For GeSb2S4 (R3m), I need the strain along [11-20] under uniaxial stress that brings the mean nearest-neighbour distance to 2.6469 Å, within 0.0010 Å. The runs use rev-vdW-DF2 in VASP. I have no settings other than 0, +1.5, +3 and +4.5 % to work with.

Starting point 0 %. Result: 2.6614 Å.

I started at one end of the available settings and the value was too high. Every remaining setting lies on one side. With +1.5 % the value is 2.6539 Å.

From a straight line through the last two runs: about +2.9 %. Next run at +3 %, the closest I can use. Result: 2.6471 Å.

That is within the tolerance, so I stop here.